For HfMoN2 (P-6m2), we search for the pressure that brings the Fermi velocity to 2.59 ×10⁵ m/s, accepting any result within 0.01 ×10⁵ m/s. All runs use PBEsol in VASP. Runs are available at 0, 3, 6, 9 and 12 GPa and at no other settings.

The search opens with a run at 0 GPa, which gives 2.50 ×10⁵ m/s. With the starting setting at the edge of what is available and its result below the target, the search can only proceed in one direction. It moves to 3 GPa, where the calculation returns 2.55 ×10⁵ m/s. A straight line through the last two runs reaches the target at about 5.4 GPa. The nearest available setting is 6 GPa, which gives 2.60 ×10⁵ m/s. With this result inside the tolerance, we stop after three runs.